We seek the thickness of a film with (001) faces at which Li2O (Pnma) has a band gap of 2.622 eV, to within 0.005 eV. The band gap is calculated with rev-vdW-DF2 using CP2K. All structures had been relaxed with HSE06 before these calculations were made. Consider only 5.8, 8.7, 11.7 and 14.6 Å, since runs at any other setting are not possible here.

We begin at 11.7 Å and obtain 2.609 eV.

Too low. To learn which way to move, a second run follows at 8.7 Å, giving 2.539 eV.

The last step went the wrong way. The next run is therefore at 14.6 Å, on the other side, and gives 2.622 eV.

The value is accepted. In total, three runs were made.